The task is to find the thickness of a film with (11-20) faces at which LiAlO2 (R-3m) has a minimum direct gap of 3.629 eV, within 0.006 eV. The runs use PBEsol in the unnamed plane-wave code. The set of possible settings is fixed. It consists of 5.6, 8.4, 11.2 and 14 Å.

The first run is at 8.4 Å. It gives 3.572 eV.

A second run is needed to find the direction, since the value is too low. At 14 Å it gives 3.633 eV. This lies within the tolerance. The search ends.